**Films that contain selenium: a search on electron affinity**

Question: which of 11 films that contain selenium has an electron affinity of 4.444 eV, within 0.030 eV? We calculate the electron affinity one candidate at a time, using SCAN in VASP. All calculations start from structures relaxed with PBE.

The band gap of every candidate is already known from earlier calculations. Here they are.

```
candidate         crystal structure                     film  band gap (eV)
MgZnSeS(11-20)                 P3m1                    4.1 Å          3.547
Si4SeO7(010)                      –   9 Å, Se at the surface          1.026
Cd6Te5Se(10-10)                P31m                   13.9 Å          1.485
CdSe(10-10)                       –   8 Å, Se at the surface          1.626
Si5Se2O8(001)                     –   9 Å, Se at the surface          2.788
MgCdSeS(11-20)                 P3m1                    8.4 Å          2.526
Cd3Te2Se(10-10)                   –  12 Å, Se at the surface          1.346
BeCd2Se2S(010)                 Imm2                   18.4 Å          1.575
Pb4SeS3(10-10)                 R-3m                    6.2 Å          0.501
CdHgTeSe(11-20)                 R3m                    6.8 Å          1.192
Zn2Cd3TeSe4(010)                 Cm                    4.3 Å          2.340
```

Earlier results for films that contain selenium show a trend. Those with a larger band gap mostly have a smaller electron affinity. We use this to guide the choice. The search begins with Si5Se2O8(001), which gives 3.971 eV. The result is below the target. The next candidate should have a smaller band gap. We take CdSe(10-10), whose band gap is 1.626 eV, and get 4.349 eV. The last two results suggest, by a straight line, a band gap of about 1.334 eV. Among those left, Cd3Te2Se(10-10) is nearest with 1.346 eV. It yields 4.428 eV. This crystal meets the target of 4.444 eV within the tolerance. We stop here, after three runs.